Target electron affinity of GeO2 (rutile): determination of the thickness of a film with (100) faces

The thickness of a film with (100) faces is sought at which GeO2 (rutile) has an electron affinity of 6.048 eV within 0.020 eV. Each run is a PBEsol calculation in GPAW 26.7.0. Runs can be performed at 4.4, 6.6, 8.9 and 11.1 Å and at no other setting.

Starting at 8.9 Å gives 6.314 eV. The result exceeds the target, and one run cannot show the way, so a run at 11.1 Å follows. It yields 6.403 eV. The last step went the wrong way, so the next run is at 6.6 Å, on the other side. It gives 6.195 eV. The last step fell short in the right direction, so 4.4 Å, further on, comes next: 6.051 eV. The target 6.048 eV is met within the tolerance, which ends the search after four runs.